Among 9 magnesium-doped crystals that contain sulfur, we want one whose gap between filled and empty levels is 1.500 eV, within 0.060 eV. The gap between filled and empty levels comes from PBEsol calculations in the unnamed code, one crystal at a time. The table below shows the change in volume per atom for each candidate. These values come from earlier calculations.

```
candidate    crystal structure                      defect  change in volume (%)
Zn2SeS                    P3m1  Mg-doped, cell of 32 atoms                 1.045
CdS                   wurtzite  Mg-doped, cell of 36 atoms                -0.495
Zn5Cd5Te8S2                 Cm  Mg-doped, cell of 40 atoms                 0.918
Cu2BiSbS4               Pmn2_1  Mg-doped, cell of 32 atoms                -0.645
Zn3Cd2Se4S                 R3m  Mg-doped, cell of 40 atoms                -0.407
PbS                  rock salt  Mg-doped, cell of 32 atoms                -1.785
CdAg2SnSeS3                 Cm  Mg-doped, cell of 32 atoms                 0.751
Fe2TeSO8F2                  C2  Mg-doped, cell of 28 atoms                 0.062
ZnS                zinc blende  Mg-doped, cell of 32 atoms                 1.032
```

Among magnesium-doped crystals that contain sulfur, the gap between filled and empty levels is mostly larger where the change in volume per atom is larger. This is known from earlier results. We choose candidates with it in mind.

The first candidate is Mg-doped Zn5Cd5Te8S2. The calculation gives 0.321 eV.

The value is below the target. So the next crystal should have a larger change in volume per atom. Mg-doped Zn2SeS has 1.045 %, and it gives 1.488 eV.

This is the crystal we were looking for.